At which pressure does the band gap of Li2TaNbO6 (P4/m) come to 2.381 eV, within 0.009 eV? We answer this with MS2 calculations in GPAW. The structures used here had been relaxed with PBE. Only the settings 0, 5, 10 and 20 GPa are available for runs.

We start at 0 GPa and obtain 2.265 eV. Result of the first run: too low, at the end of the range of settings. The search therefore continues on the one remaining side, with 10 GPa, which gives 2.384 eV.

This is close enough to the target, and the search ends after two runs. Interpolated between runs, exactly 2.381 eV corresponds to about 9.75 GPa.